The aim is to find which of 10 films with (110) faces has an ionisation energy of 4.23 eV, to within 0.06 eV. The ionisation energy is calculated for one candidate at a time with vdW-DF-cx in SIESTA 5.4.2.

Earlier calculations give the following values of mean nearest-neighbour distance for the candidates.

| candidate | crystal structure | film | mean nearest-neighbour distance (Å) |
|---|---|---|---|
| Cu2Ag3Cl5(110) | – | 10 Å, Cu at the surface | 2.52 |
| Ag3Au2Cl5(110) | – | 10 Å, Au at the surface | 2.72 |
| CaZnTe2(110) | – | 9 Å, Zn at the surface | 2.86 |
| CaMgTe2(110) | – | 9 Å, Mg at the surface | 2.94 |
| GaBi(110) | zinc blende | 4.5 Å | 2.75 |
| ZnSnP2(110) | I-42d | 7.9 Å | 2.42 |
| AgCl(110) | – | 10 Å, Ag at the surface | 2.70 |
| Li2O(110) | antifluorite | 13.1 Å | 2.00 |
| LiAlF4(110) | P-43m | 5.9 Å | 1.74 |
| CaTe(110) | – | 9 Å, Ca at the surface | 3.07 |

For films with (110) faces, previous results indicate that the ionisation energy is mostly lower where the mean nearest-neighbour distance is larger, and the search makes use of this.

1. A first calculation, for Cu2Ag3Cl5(110), returns 5.64 eV.
2. The result lies above the target. The next choice, CaZnTe2(110), has a larger mean nearest-neighbour distance of 2.86 Å and gives 5.41 eV.
3. With the value above the target, a candidate with a larger mean nearest-neighbour distance is needed, and CaTe(110) (3.07 Å) gives 4.19 eV.

This is the crystal that was sought, and the search ends here.